We determine the strain along [100] under uniaxial stress at which the volume per atom of CoNiSi2 (P2_1) reaches 10.66 Å³ to within 0.01 Å³, using PET-OMAD-S calculations in UPET. The settings considered here are limited to -3.6, -2.4, -1.2 and 0 %.

Starting at 0 %, we obtain 10.79 Å³.
The present value is too high. Because stretching a crystal usually gives it more volume, the appropriate next setting is -1.2 %, and this yields 10.75 Å³.
From a linear estimate through the last two points, the target should lie at roughly -3.9 %. At -3.6 %, the closest available setting, we obtain 10.66 Å³.
The result agrees with 10.66 Å³ to within the tolerance, so the search ends here, after three runs in total.

A chronological summary of all runs discussed above is provided in the table that follows.

<table>
<tr><th>strain (%)</th><th>volume per atom (Å³)</th></tr>
<tr><td>0</td><td>10.79</td></tr>
<tr><td>-1.2</td><td>10.75</td></tr>
<tr><td>-3.6</td><td>10.66</td></tr>
</table>